Setting the mean nearest-neighbour distance of ZrTi5 (P-6m2) by adjusting the pressure

At what pressure does ZrTi5 (P-6m2) reach a mean nearest-neighbour distance of 2.8039 Å, to within 0.0060 Å? Calculations with WC in SIESTA 5.4.2 answer this. We can run calculations at 0, 5, 10 and 20 GPa and at no other settings.

The search begins with a run at 0 GPa, giving 2.8425 Å.

The current value is too high. It is known that pressure usually brings the atoms closer together, so 5 GPa is the sensible next step. The run at 5 GPa gives 2.8081 Å. This meets the target of 2.8039 Å within the tolerance, so no further runs are needed.